## A crystal with a target elastic constant C11 from a set of crystals of space group P-42_1m

Target: an elastic constant C11 of 275.40 GPa, within 6.00 GPa, among 10 crystals of space group P-42_1m. Each candidate is calculated in turn with MACE-MPA-0 in MACE.

Each candidate's formation energy, as obtained in earlier calculations, is given in the table.

| candidate | formation energy (eV/atom) |
|---|---|
| Lu2Si3N4O3 | −2.19 |
| Cr3SnP | 0.16 |
| HfGeO4 | −2.67 |
| TiRuO4 | −2.10 |
| SiGeO4 | −2.27 |
| Y2Si3N4O3 | −2.19 |
| TaNbO4 | −2.70 |
| RuPbO4 | −1.08 |
| TiNbO4 | −2.88 |
| PtIrO4 | −0.77 |

Earlier results for crystals of space group P-42_1m show that those with a higher formation energy mostly have a lower elastic constant C11, which guides the choice. The first candidate is TiRuO4, with an elastic constant C11 of 251.36 GPa. Too low, so we move to a lower formation energy: SiGeO4, with −2.27 eV/atom, gives 341.88 GPa. The result is too high. Next is Lu2Si3N4O3, whose formation energy is higher (−2.19 eV/atom), giving 279.12 GPa. This lies within tolerance, so this crystal is the one sought.